### Ba2HfTiO6 (P4/mmm): adjusting biaxial strain in the (100) plane to reach a set in-plane stress

This search aimed to find the biaxial strain in the (100) plane that brings the in-plane stress of Ba2HfTiO6 (P4/mmm) to 5.13 GPa, within 0.60 GPa. All runs used PBEsol in VASP 6.6.1. Runs were only possible at -1.5, -0.75, +0.75 and +1.5 %.

A first run was made at −0.75 % and gave −2.93 GPa.

Because more stretching needs more tensile stress and the last result was too low, the next setting followed directly: +1.5 %. Its run gave 5.16 GPa.

With that, the target was met and the search was closed.

Interpolating between the runs put the exact value of 5.13 GPa at about +1.492 %.